Finding the biaxial strain in the (001) plane at which Ba2TiSnO6 (P4/mmm) reaches a given density

For Ba2TiSnO6 (P4/mmm), the density depends on the biaxial strain in the (001) plane. Using PBE in VASP, we search for the biaxial strain in the (001) plane that gives 6.55 g/cm³, within 0.01 g/cm³. Consider only -1.5, -0.75, 0, +0.75 and +1.5 %, since runs at any other setting are not possible here.

The run at 0 % returns 6.42 g/cm³. The current result is too low. It is known that stretching a crystal usually lowers its density. The search therefore moves to -1.5 %, which gives 6.55 g/cm³. The value is accepted. In total, two runs were made.